The question is at which thickness of a hydrogen-capped film with (110) faces the electron affinity of Si (diamond) reaches 3.395 eV, within 0.020 eV. Calculations with PBE in VASP 6.6.1 answer it. No runs can be made at settings other than 5.8, 9.7, 13.6 and 17.4 Å.

The first setting is 17.4 Å. It yields 3.794 eV. Run 1 used the outermost setting. The value was above the target. Settings past this end do not exist. The search therefore continues inward with 13.6 Å. This run gives 3.748 eV. The result moved toward the target but did not reach it. So the search continues to 9.7 Å. It gives 3.655 eV. The last step went the right way but not far enough. The next run is at 5.8 Å, further on. It gives 3.388 eV. The target of 3.395 eV is met within the tolerance. The search stops here.